For Zr2SiGeS2 (P-4m2), we look for the biaxial strain in the (001) plane that gives a strain normal to the plane of 0.95 %, to within 0.09 %. Each run is a PBEsol calculation in Quantum ESPRESSO. We can carry out runs at -1.6, -0.8, +0.8 and +1.6 % and at no other settings.

The first run, at -0.8 %, gives 0.48 %. So far the value is too low. Physics gives a clear hint here: a crystal that is stretched in a plane usually gets thinner across it. Following that hint, we move to -1.6 % and obtain 1.00 %. This meets the tolerance, and no further runs are needed.